## Setting the density of SiC (P6_3mc) by varying the pressure

We search for the pressure that sets the density of SiC (P6_3mc) to 3.413 g/cm³ within 0.008 g/cm³. Each run uses Tersoff in LAMMPS 22 Jul 2025. Calculations are available only at 0, 4, 8 and 12 GPa.

Our first run uses 0 GPa and returns 3.301 g/cm³. The result to date is too low. The next step follows from the fact that pressure raises the density. Setting 8 GPa gives 3.413 g/cm³. The target, 3.413 g/cm³, is thus met within the tolerance. In total the search took two runs.